We want the density of Si4SnC5 (R3m) to come to 4.23 g/cm³, give or take 0.01 g/cm³, by changing the pressure. Each run is a calculation with PBE in VASP. Only the following settings are available for runs: 0, 3, 6, 9 and 12 GPa.

Starting at 0 GPa, we find 4.16 g/cm³. Here pressure raises the density. With the value so far too low, that places the next run at 3 GPa, and the result there is 4.23 g/cm³. This result is close enough to the target of 4.23 g/cm³, and we stop here after two runs.